Question: at which biaxial strain in the (010) plane does the density of TiNbV2Si4 (Pmmm) reach 5.388 g/cm³, within 0.009 g/cm³? Calculations with PBEsol in VASP are used to answer it. Runs are available only at -2, -1, 0, +1 and +2 %.

At -1 %, the starting point, the result is 5.427 g/cm³.

So far the value is too high, and stretching a crystal usually lowers its density. On that basis +1 % is next. Outcome: 5.340 g/cm³.

Drawing a straight line through the last two results puts the target near -0.1 %. At 0 %, the nearest setting available, the result is 5.383 g/cm³.

This lies within tolerance of the target of 5.388 g/cm³, and the search ends after three runs.